Calculations with MS2 in VASP are used to find the pressure at which LaYMgO4 (I4mm) has a mean nearest-neighbour distance of 2.050 Å, to within 0.001 Å. The choice is limited to 0, 2, 4 and 6 GPa, because runs were possible only at these settings.

The search begins at 0 GPa, and the result there is 2.068 Å.

Up to this point the value was too high. It is known that pressure usually brings the atoms closer together, so the search moved to 4 GPa and obtained 2.056 Å.

A straight line through the last two runs reaches the target at about 6.0 GPa. The nearest available setting is 6 GPa, which gives 2.050 Å.

The result lies close enough to 2.050 Å to count as a match, and the search stopped here.